For SnC (P6_3mc), the aim is a transverse strain of 0.27 % within 0.03 %. The strain along [0001] under uniaxial stress is varied, and each setting is calculated with PBEsol in VASP. The calculations are restricted to the following settings: -1.6, -0.8, +0.8 and +1.6 %.

At +1.6 %, the starting point, the result is -0.23 %. Because a crystal that is stretched in one direction usually shrinks across it, a result that is too low tells us which side of the range to try next. We therefore choose -0.8 % and obtain 0.13 %. Drawing a straight line through the two most recent points gives roughly -1.73 % for the target. The closest setting we can use is -1.6 %, and it yields 0.27 %. Since this matches the target of 0.27 % within the tolerance, no further runs are needed.